Calculations with optPBE-vdW, run in VASP, are used to locate the pressure at which the lattice parameter c of AlS (P6_3/mmc) comes to 15.2413 Å, with a tolerance of 0.0600 Å. Calculations are available at 0, 1.5, 3 and 6 GPa and at no other settings.

At 0 GPa, the starting point, the result is 16.0596 Å. So far the result is too high. It is known that pressure usually shortens the lattice parameters, and this points the search toward 1.5 GPa. The value there is 15.5614 Å. Fitting a straight line to the last two runs gives an estimate of about 2.5 GPa for the target. With 3 GPa as the nearest available setting, the result is 15.2562 Å. This lies within the tolerance of the target, and the search ends after three runs.